This section shows how to search a set of 9 silicon-doped crystals for a maximum gap near the Fermi level of 3.689 eV, within 0.060 eV. The maximum gap near the Fermi level of each candidate is calculated in turn with GFN1-xTB in tblite 0.8.0.

The table below lists the change in volume per atom of each candidate, as known from earlier calculations.

```
candidate  crystal structure                                                               defect  change in volume (%)
B3AsP2                  Pmm2                                           Si-doped, cell of 24 atoms                  4.89
BP                     I-4m2  Si-doped, +1.6% biaxial strain in the (001) plane, cell of 32 atoms                  0.40
B3PN2                     Cm                                           Si-doped, cell of 36 atoms                  6.25
BN                     P-6m2                                           Si-doped, cell of 36 atoms                 -0.84
WS2                 P6_3/mmc                                           Si-doped, cell of 24 atoms                  1.33
GaB4P5                    Cm                                           Si-doped, cell of 30 atoms                  0.42
Ge                  P4_32_12                                           Si-doped, cell of 24 atoms                 -0.42
GaB5As6                   Cm                                           Si-doped, cell of 36 atoms                 -0.18
C                       R-3m                                           Si-doped, cell of 32 atoms                  8.63
```

Earlier results for silicon-doped crystals show that those with a larger change in volume per atom mostly have a smaller maximum gap near the Fermi level. We use this trend to guide our choice.

A first calculation is made for Si-doped C. The result is 0.345 eV.

We are below the target, so we look for a smaller change in volume per atom. The choice falls on Si-doped BN, with -0.84 %, which gives 3.678 eV.

Since the value lies within the tolerance, this is the crystal we set out to find. In total the search required two runs.